Search for the biaxial strain in the (001) plane at which Ba3ZrSn2O9 (Cmmm) reaches a target minimum direct gap

This section describes a search for the biaxial strain in the (001) plane that brings the minimum direct gap of Ba3ZrSn2O9 (Cmmm) to 2.551 eV, with a tolerance of 0.020 eV. All runs use PBE in GPAW. Runs are possible at the following settings only: -2.25, -1.5, -0.75 and 0 %.

A first calculation at −0.75 % yields 2.267 eV. With the value too low and the direction unknown, the next run is placed at −2.25 %, where 2.537 eV is found. This result is accepted as within the tolerance, and the search is concluded.